Among 9 crystals of space group P-3m1, a crystal with a mean nearest-neighbour distance of 2.598 Å, within 0.020 Å, is sought. Candidates are calculated one after the other with PBE+D3(BJ) in GPAW.

Each candidate is listed below with its mean atomic mass, which was known beforehand.

\begin{tabular}{lr}
\hline
candidate & mean atomic mass (u) \\
\hline
Bi2Te & 181.9 \\
Hf3Ti2Te10 & 127.1 \\
Ti3TaS8 & 48.4 \\
HfPtSe4 & 114.9 \\
Bi2S & 150.0 \\
Al2Se3 & 58.2 \\
GaInSe2 & 85.6 \\
Bi2Se & 165.6 \\
MgAl2C2 & 20.5 \\
\hline
\end{tabular}

In choosing candidates, use is made of earlier results for crystals of space group P-3m1, in which a larger mean nearest-neighbour distance was mostly found where the mean atomic mass was higher.

1. A first calculation was made for Bi2Te, giving 3.109 Å.
2. That is too high, so the next candidate should have a lower mean atomic mass: GaInSe2, with a mean atomic mass of 85.6 u. It gives 2.570 Å.
3. The value is too low. The search moves to a higher mean atomic mass. For HfPtSe4, with 114.9 u, the result is 2.594 Å.

Since this crystal meets the target, it is taken as the result of the search, which required three runs.